Crystals that contain magnesium: matching a target band gap

Which of 11 crystals that contain magnesium has a band gap of 1.487 eV, within 0.200 eV? Each candidate is calculated in turn. The calculations use PBE in SIESTA 5.4.2. Each candidate already has a calculated volume per atom. The values are as follows.

```
candidate          structure  volume per atom (Å³)
MgZn2Au              Heusler                16.142
MgZn3O4                 Amm2                12.924
MgH2                  rutile                10.345
Mg2SiGeN4                I-4                11.588
MgZn5O6                 P3m1                12.271
Mg3CdF8                 Cmcm                12.717
MgCN2                   R-3m                11.324
CsMgF3      cubic perovskite                15.479
RbLuMg4Sb4              P2/m                30.067
MgAl2            cubic Laves                18.956
MgCd4S5                  R3m                25.310
```

Earlier results cover crystals that contain magnesium. In them, a smaller band gap usually accompanies a larger volume per atom. That trend guides which candidate comes next.

Mg2SiGeN4 is calculated first. Its band gap is 3.180 eV. The result is above the target. So a crystal with a larger volume per atom comes next: MgZn2Au, at 16.142 Å³. It yields 0.000 eV. Drawn straight through the last two results, the line meets the target near 14.013 Å³ in volume per atom. MgZn3O4 comes nearest of the rest, at 12.924 Å³. The value is 1.430 eV. That is the crystal looked for. No further candidates are needed.